We seek the share of Ag replaced by Pt at which TaAg4 (I4/m) attains a volume per atom of 15.9 Å³, within 0.1 Å³, using r2SCAN calculations in the unnamed code. Calculations are, however, available only at 0, 25, 50, 75 and 100 %, so the answer must be drawn from these settings alone.

We begin at 100 %, which gives 15.6 Å³.

75 % is taken next, because the first run, made at the outermost setting, returned a value that was too low and so left only one direction open. The value at 75 % is 15.9 Å³. After two runs, the setting 75 % yields 15.9 Å³, which satisfies the target of 15.9 Å³.